The question was at which strain along [001] under uniaxial stress the minimum direct gap of FeS2 (Pnnm) came to 1.899 eV, within 0.010 eV. This was answered by LAK calculations in VASP. Structures used here came from an earlier relaxation with PBEsol. We could run the calculations at -1.5, 0, +1.5 and +3 %, and at no other settings.

Started at 0 %. Result: 1.795 eV. Too low. With only one point the direction was not known, so a second run followed at −1.5 %, giving 1.897 eV. The result lay within the tolerance, so the search stopped there.